The task is to find the shear strain between [110] and [001] at which the band gap of AlB3N4 (P-43m) reaches 3.545 eV, within 0.010 eV. This is answered by calculations with PW91 in PySCF. Prior to the calculations, each crystal structure had been relaxed with PBEsol. A run may be performed at each of the settings 0, +1.12, +2.25 and +3.38 %, but at no other setting.

Starting at +3.38 %, the calculation gives 3.482 eV.

The first run, at the extreme setting, gave a value that was too low, which leaves only one direction open. The run at +2.25 % comes next and yields 3.551 eV. This lies within the tolerance of the target value, and no further runs are needed.